Strain along [0001] under uniaxial stress needed for a chosen mean nearest-neighbour distance in Zn3CdS4 (P3m1)

This search finds the strain along [0001] under uniaxial stress for which the mean nearest-neighbour distance of Zn3CdS4 (P3m1) equals 2.366 Å within 0.001 Å. Calculations: Stillinger-Weber, LAMMPS. Calculations exist for 0, +0.8, +1.6 and +2.4 % and for no other settings.

The first run, at 0 %, gives 2.355 Å. Because stretching a crystal usually moves its atoms apart, a result that is too low calls for a move toward +0.8 %. That run gives 2.360 Å. From the last two runs, a straight line hits the target at roughly +1.76 %. At +1.6 %, the closest setting, the result is 2.366 Å. That matches 2.366 Å within the tolerance, and the search is done.